We determine the biaxial strain in the (010) plane at which the mean nearest-neighbour distance of ZnCd2C3N6 (C2/m) reaches 1.5102 Å within 0.0010 Å, using optPBE-vdW calculations in VASP. Calculations are available only at the following settings: -1, 0, +1 and +2 %.

At +1 %, the initial calculation yields 1.5149 Å. The current value is too high. Since stretching a crystal usually moves its atoms apart, the next run uses −1 % and gives 1.5067 Å.

Taking the last two results as linear gives about −0.1 % for the target. The nearest available setting is 0 %, with 1.5132 Å. No setting meets the tolerance. The target of 1.5102 Å lies between the results for −1 % and 0 %, which are neighbouring settings, but neither result is close enough. The closest is 0 %, at 1.5132 Å. Linear interpolation between the two places the target at about −0.5 %.